At which strain along [001] under uniaxial stress does the minimum direct gap of B4SbAsP2 (Pmm2) reach 1.129 eV, within 0.009 eV? This is answered here by calculations with GLLB-SC in GPAW 26.7.0. All structures were first relaxed with r2SCAN. Only then were the listed properties calculated, with a different method. For this question, results exist at -1, 0, +1 and +2 % only.

At 0 %, the starting point, the result is 1.150 eV. That lies too high. To learn which way the value moves, a second run is made at −1 %. It gives 1.103 eV. Here the target falls in a gap. The results for the neighbouring settings −1 % and 0 % lie on either side of 1.129 eV, and neither is within the tolerance. The nearest is 0 %, which gives 1.150 eV. A linear estimate between the two places the target at roughly −0.4 %.